The task: find the share of In replaced by Ga at which ScIn3O6 (R3) has a volume per atom of 11.79 Å³, to within 0.10 Å³. Each run is a PBEsol calculation in SIESTA 5.4.2. Keep in mind that runs can be done at 0, 33.3, 66.7 and 100 % and nowhere in between.

The first run, at 66.7 %, gives 10.99 Å³. The result lies below the target. A second run at 0 % shows which way to go: it gives 12.67 Å³. From the last two runs, a linear estimate puts the target at about 35 %. At 33.3 %, the nearest available setting, the result is 11.85 Å³. 11.85 Å³ at 33.3 % meets the target. In total we needed three runs.